Calculations with PBE+D3(BJ) in Quantum ESPRESSO, made for one candidate at a time, are used to identify which of 13 crystals that contain nitrogen has a density of 4.073 g/cm³, within 0.100 g/cm³. Each candidate's mean atomic mass, known beforehand, is given in the following table.

| candidate | structure | mean atomic mass (u) |
|---|---|---|
| Al5InN6 | P31m | 27.81 |
| Al3B5N8 | P3m1 | 15.44 |
| Ga4N3Cl3 | Cm | 42.73 |
| AlB2N3 | P-6m2 | 15.10 |
| LiHN2O6 | R32 | 13.20 |
| AgNO2 | Imm2 | 38.47 |
| Al2B2AsN3 | R3m | 24.07 |
| Al2PN | P3m1 | 24.74 |
| AlGaB2N4 | Pmm2 | 21.79 |
| SiPbN2 | P3m1 | 65.82 |
| Sn2BrN | Pmn2_1 | 82.83 |
| CdSiN2 | P-6m2 | 42.13 |
| InBPN | P-6m2 | 42.65 |

Guided by earlier results for crystals that contain nitrogen, in which a higher mean atomic mass mostly came with a higher density, the search picks its candidates accordingly.

Calculation begins with Al3B5N8, which gives 2.628 g/cm³.

Too low a result leads to AgNO2, a candidate with a higher mean atomic mass (38.47 u). The calculation gives 4.561 g/cm³.

A linear estimate puts the target at a mean atomic mass of about 32.66 u. Of the remaining crystals, Al5InN6 is nearest, at 27.81 u, and it yields 4.131 g/cm³.

The result matches the target of 4.073 g/cm³ within the tolerance, so this is the crystal that was looked for.